MACE-MPA-0 calculations in MACE are used to find, among 12 crystals that contain barium, one with a volume per atom of 22.750 Å³. A result within 0.800 Å³ counts as a match. Candidates are calculated one by one.

The table below gives the known mean atomic mass of every candidate.

```
candidate      structure  mean atomic mass (u)
BaZr2SnO6           Amm2                 53.45
BaZrHfPbO6          Pmmm                 71.02
BaSrHfTiO6            Cm                 54.73
Ba2TaBiO6         P4/mmm                 76.06
BaSrMg4Bi4         P-3m1                115.81
BaCoCuAs2          I-4m2                 81.93
BaLiBi             P-6m2                117.75
Ba2SrTi4PbO12     I4/mmm                 47.65
Ba2Pd4SbAsP2        I4mm                 95.90
BaSrHf6O12           R3m                 74.39
BaTiS3              Amm2                 56.28
Ba2YTaO6           Fm-3m                 64.05
```

Earlier results for crystals that contain barium show that a higher mean atomic mass mostly goes with a larger volume per atom. This guides the choice of candidates.

BaSrHf6O12 is calculated first. It gives 13.485 Å³. The value falls short. Moving to a higher mean atomic mass, the next candidate is Ba2Pd4SbAsP2 (95.90 u). It gives 22.745 Å³. The search ends with this crystal, after two runs. Its result is within the tolerance.